We look for the biaxial strain in the (001) plane at which WO3 (P4/ncc) has a strain normal to the plane of 0.526 %, within 0.080 %. All runs use PBEsol in the unnamed plane-wave code. Runs are possible only at -2, -1, +1 and +2 %.

The first result, at +2 %, is -0.686 %. It is known that a crystal that is stretched in a plane usually gets thinner across it. With the value too low, the next setting is +1 %, and it gives -0.330 %.

A linear estimate from the last two runs puts the target near -1.4 %. We run at -1 %, the closest available setting, and get 0.301 %. A straight line through the last two results meets the target at about -1.7 %, so we run at the nearest available setting, -2 %, and get 0.688 %. The search ends without a match. Between the neighbouring settings -2 % and -1 % the result crosses 0.526 %, but neither falls within tolerance. -2 % comes closest, with 0.688 %, and a straight line between the two gives about -1.6 %.

Each run from this report appears below in the sequence in which it was made.

```
strain (%)  normal strain (%)
2                      -0.686
1                      -0.330
-1                      0.301
-2                      0.688
```